The aim is to identify the biaxial strain in the (001) plane for which BaSrHfTiO6 (Pmmm) exhibits a volume per atom of 13.623 Å³ within 0.020 Å³. The calculations employ PBE as implemented in GPAW. The available runs are restricted to settings of -0.5, 0, +0.5 and +1 %.

At 0 %, the first result is 13.659 Å³. The current value is too high. As stretching a crystal usually gives it more volume, the appropriate next setting is -0.5 %, for which the calculation returned 13.566 Å³. Although -0.5 % and 0 % are neighbouring settings whose results enclose the target of 13.623 Å³, both remain outside the tolerance. The search therefore ends without a match. The closest result, 13.659 Å³, belongs to 0 %, and interpolation suggests that the target would be reached at about -0.19 %.